Sought among 9 crystals that contain strontium: a Debye temperature of 197 K, within 8 K. Candidates are calculated one at a time with PBEsol in VASP 6.6.1.

Candidates and their known mean atomic mass:

<table>
<tr><th>candidate</th><th>structure</th><th>mean atomic mass (u)</th></tr>
<tr><td>SrPbO3</td><td>cubic perovskite</td><td>68.56</td></tr>
<tr><td>Sr2ScTaO6</td><td>Amm2</td><td>49.71</td></tr>
<tr><td>SrAlSn</td><td>P6_3/mmc</td><td>77.77</td></tr>
<tr><td>SrZrO3</td><td>cubic perovskite</td><td>45.37</td></tr>
<tr><td>SrMnWO6</td><td>P312</td><td>46.93</td></tr>
<tr><td>BaSrH4</td><td>P4/mmm</td><td>38.16</td></tr>
<tr><td>Sr3LiAsO6</td><td>R-3c</td><td>40.07</td></tr>
<tr><td>Sr2ZnN2</td><td>I4/mmm</td><td>53.73</td></tr>
<tr><td>SrGa2Au3</td><td>P6/mmm</td><td>136.33</td></tr>
</table>

Among crystals that contain strontium, those with a higher mean atomic mass have mostly had a lower Debye temperature in earlier results, which guides the search.

Candidate 1 is SrAlSn, with a Debye temperature of 285 K. The result is too high, which points to a higher mean atomic mass. The next candidate is therefore SrGa2Au3, with a mean atomic mass of 136.33 u, and it gives 199 K. Close enough to 197 K, so this is the crystal sought.